For Si4Ge3C (P-43m), the aim is a density of 3.78 g/cm³, within 0.01 g/cm³, and the biaxial strain in the (111) plane needed for it is sought through calculations with PBEsol in VASP. Runs could be performed at 0, +1, +2 and +3 % and at no other settings.

Starting at 0 %, the value obtained is 3.96 g/cm³. The value so far was too high. Since stretching a crystal usually lowers its density, the next run moved to +2 %, which gave 3.84 g/cm³.

A straight line through the last two runs reaches the target at about +3.0 %. The nearest available setting is +3 %, which gives 3.78 g/cm³. That result is within the tolerance, and no further runs were needed.